At what biaxial strain in the (001) plane does the maximum zone-centre phonon frequency without LO shift of ZnSnO3 (P2/c) come to 630.63 cm⁻¹, within 0.90 cm⁻¹? This is answered by calculations with MACE-MPA-0+D3(BJ), carried out in MACE 0.3.16. The data set contains runs for -3, -2, -1 and 0 %, and for no other settings.

Starting at -3 %, the calculation gives 647.74 cm⁻¹. The first run used a setting at one end of the available range, and its value came out too high. Only settings on one side of it remain, so the next run uses -2 %. It gives 644.24 cm⁻¹. That moved toward the target without reaching it. Going further, to 0 %, gives 630.63 cm⁻¹. That lies close enough to the target of 630.63 cm⁻¹, so no further runs are needed.